# Searching over the biaxial strain in the (001) plane to reach a target volume per atom for Cu6Sn5 (C2/c)

The task was to find the biaxial strain in the (001) plane that brought the volume per atom of Cu6Sn5 (C2/c) to 17.193 Å³, within 0.030 Å³. Each run was a PBEsol calculation done in VASP 6.6.1. We could only run calculations at -1, 0, +1 and +2 %, so we limited the search to these settings.

At 0 %, the first calculation gave 17.392 Å³. We were too high at this stage. Since stretching a crystal usually gives it more volume, we moved to -1 %, on the side that should correct this. That run gave 17.200 Å³. That result fell within the tolerance of the target, and we ended the search after two runs.